Selecting by mean nearest-neighbour distance from a set of crystals of space group P6_3/mmc that contain platinum

Calculations with PBEsol in the unnamed code, one candidate at a time, are used to find which of 8 crystals of space group P6_3/mmc that contain platinum has a mean nearest-neighbour distance of 2.569 Å, within 0.009 Å.

For each candidate, the mean atomic mass is known in advance. It is listed here.

| candidate | mean atomic mass (u) |
|---|---|
| Mn3Pt | 90.0 |
| Pt2Bi3 | 203.4 |
| AlPt2 | 139.0 |
| SrPtAs | 119.2 |
| Pt2Sn3 | 149.3 |
| HfPt3 | 190.9 |
| Pt | 195.1 |
| ZrPt3 | 169.1 |

For crystals of space group P6_3/mmc that contain platinum, earlier results suggest that the mean nearest-neighbour distance tends to be larger when the mean atomic mass is higher. We let this guide the search.

We start with Pt2Bi3. The calculation gives 2.831 Å. Since the value is too high, we look for a lower mean atomic mass. AlPt2, at 139.0 u, gives 2.567 Å. Since this crystal meets the target, the search is finished after two runs.